Which of 12 crystals that contain iridium comes to a density of 4.55 g/cm³, within 0.20 g/cm³, was determined through successive PBE+D3(BJ) calculations in VASP, one candidate per run. The following table lists the candidates with their previously known mean atomic masses.

\begin{tabular}{lrr}
\hline
candidate & structure & mean atomic mass (u) \\
\hline
Ir2Br3Cl3 & Pm & 91 \\
TiIrBr6 & C2 & 90 \\
CuIrAs2I2 & P2\_1/c & 110 \\
NiIrCl6 & C2 & 58 \\
IrS2 & P6\_3/mmc & 85 \\
IrS2 & CdI2 type & 85 \\
IrTe2 & C2/m & 149 \\
PtIrTe2S2 & Cm & 118 \\
IrS2 & Pa-3 & 85 \\
TaIrTe4 & Pmn2\_1 & 147 \\
IrTe2 & Pa-3 & 149 \\
IrAsI & P3m1 & 131 \\
\hline
\end{tabular}

For crystals that contain iridium, earlier calculations indicate that the density is mostly higher where the mean atomic mass is higher. The search made use of this. The initial candidate, IrS2 (CdI2 type), has a calculated density of 8.46 g/cm³. The result lies above the target, and the search moves to a lower mean atomic mass. For NiIrCl6 (58 u) the calculation yields 4.46 g/cm³. Its result meets the target of 4.55 g/cm³ within the tolerance, which identifies it as the crystal sought.